Finding the biaxial strain in the (100) plane that gives Sr2HfTiO6 (P4/mmm) a desired mean nearest-neighbour distance

We want to find the biaxial strain in the (100) plane at which Sr2HfTiO6 (P4/mmm) has a mean nearest-neighbour distance of 2.130 Å, to within 0.001 Å, using PBEsol calculations in VASP 6.6.1. Calculations are available only at the following settings: -1.5, -1, -0.5 and 0 %.

The search opens with a run at 0 %, which gives 2.137 Å.

The value so far is too high. Since stretching a crystal usually moves its atoms apart, the next setting to try is -1 %, which gives 2.124 Å.

A straight line through the last two runs reaches the target at about -0.54 %. The nearest available setting is -0.5 %, which gives 2.131 Å.

The result lies within the tolerance of the target value, so no further runs are needed.